A search among crystals that contain zinc for a prescribed band gap

Sequential rSCAN calculations in GPAW are used to identify, among 13 crystals that contain zinc, a crystal with a band gap of 2.26 eV within 0.09 eV. Geometries were taken from a preceding PBEsol relaxation.

Known values of mean atomic mass for all candidates are as follows.

```json
[
  {"candidate": "Zn2CdS3 (P3m1)", "mean atomic mass (u)": 57},
  {"candidate": "Zn3CdS4 (Pm)", "mean atomic mass (u)": 55},
  {"candidate": "Zn4TeSe2S (Pm)", "mean atomic mass (u)": 72},
  {"candidate": "MgZnO2 (P4/mmm)", "mean atomic mass (u)": 30},
  {"candidate": "KZnBi (P4/nmm)", "mean atomic mass (u)": 104},
  {"candidate": "ZrZn2Ga (P4/mmm)", "mean atomic mass (u)": 73},
  {"candidate": "ZnPbAsP (P3m1)", "mean atomic mass (u)": 95},
  {"candidate": "Mg3ZnSe4 (Pm-3m)", "mean atomic mass (u)": 57},
  {"candidate": "Mg3ZnO4 (Pm-3m)", "mean atomic mass (u)": 25},
  {"candidate": "MgZnCd2Te4 (P3m1)", "mean atomic mass (u)": 103},
  {"candidate": "Ba2ZnTeO6 (Fm-3m)", "mean atomic mass (u)": 56},
  {"candidate": "ZrZn2Al (P4/mmm)", "mean atomic mass (u)": 62},
  {"candidate": "ZrZn2In (P4/mmm)", "mean atomic mass (u)": 84}
]
```

Earlier results for crystals that contain zinc show that a higher mean atomic mass mostly accompanies a smaller band gap. This trend guides the choice of candidates. The first calculation, for Zn4TeSe2S, yields 1.31 eV. The result is too low. Next is a crystal with a lower mean atomic mass: Zn3CdS4, with 55 u. It gives 2.30 eV. This crystal meets the criterion. The search ends after two runs.